**Finding a crystal with a set density among crystals of space group Fd-3m**

We search 10 crystals of space group Fd-3m for a density of 3.56 g/cm³, within 0.10 g/cm³, running PET-OMat-S in UPET 0.3.1 for one candidate at a time. The table below gives the known mean atomic mass of every candidate.

| candidate | mean atomic mass (u) |
|---|---|
| LiAl | 17.0 |
| KAlO2 | 24.5 |
| GaH3 | 18.2 |
| Mn3S4 | 41.9 |
| Si2C | 22.7 |
| LiIn | 60.9 |
| In3O4 | 58.4 |
| RbAlO2 | 36.1 |
| RbGaO2 | 46.8 |
| CsAlO2 | 48.0 |

Among crystals of space group Fd-3m, a higher mean atomic mass has mostly gone with a higher density in earlier results, and this guides which candidate we try.

We start with KAlO2. Its density comes out as 2.48 g/cm³. Because the result is too low, Mn3S4 is calculated next. Its mean atomic mass of 41.9 u is higher, and it yields 3.73 g/cm³. A linear estimate based on the last two results gives a mean atomic mass of about 39.5 u. The closest remaining candidate, RbAlO2 with 36.1 u, gives 3.59 g/cm³. The value is within the tolerance, so the search ends with this crystal after three runs.